## Biaxial strain in the (0001) plane as a handle on the electronic permittivity of SiC (P6_3mc)

Here's the question: at which biaxial strain in the (0001) plane does the electronic permittivity of SiC (P6_3mc) reach 7.164, to within 0.008? We answer it with LDA calculations in VASP 6.6.1. Here the choice is fixed in advance: a run is possible at 0, +0.75, +1.5 and +2.25 % and at no other setting.

We start at 0 % and get 7.073.
Because the first run used an extreme setting and undershot, every remaining candidate lies on the same side. Next up is +0.75 %, and it comes out at 7.104.
From a linear estimate based on the last two runs, the target should be near +2.20 %, so the next run is at +2.25 %, the nearest available, giving 7.179.
Since +0.75 % and +2.25 % fall on opposite sides of the target, +1.5 %, which sits between them, is next. It gives 7.139.
Neither +1.5 % nor +2.25 % gets within the tolerance, even though 7.164 lies between their results and they are neighbouring settings. So no setting fits. +2.25 % is the nearer one at 7.179, and a straight-line estimate gives about +1.97 %.